Which of 8 crystals that contain yttrium had a band gap of 1.8 eV, within 0.2 eV? To find out, we calculated the band gap of one candidate at a time, using revPBE in SIESTA. Before these calculations, the crystal structures had been relaxed with PBE. Before starting, we collected the known mean atomic mass of each candidate in a table.

```
candidate  structure  mean atomic mass (u)
Y5Si3C      P6_3/mcm                    60
YNbZnPd           Pm                    88
YNbSi2        Pmc2_1                    59
YAl3O6          C2/m                    27
LaYAl2O6       P-3m1                    38
SrYTaZnO6      F-43m                    52
Y3Sc2GaN6       P4mm                    43
YAlO3           R-3c                    33
```

We used a trend seen in earlier results for crystals that contain yttrium: those with a higher mean atomic mass mostly had a smaller band gap. This guided which candidate we picked.

The first candidate was YNbSi2, and its band gap came out as 0.0 eV. This was too low, so next we chose a crystal with a lower mean atomic mass: Y3Sc2GaN6, whose mean atomic mass is 43 u. It gave 0.3 eV. The last value was too low, so we looked for a lower mean atomic mass. With 27 u, YAl3O6 fit, and it gave 4.5 eV. From a linear estimate through the last two points, the target lay near a mean atomic mass of 37 u. The nearest candidate left was LaYAl2O6, with 38 u. Its result was 3.5 eV. After four runs, the search ended without finding the crystal. The results, together with the rule we followed, put its mean atomic mass between 38 u and 43 u. None of the remaining candidates lay in that window. The nearest value we obtained was 0.3 eV, for Y3Sc2GaN6.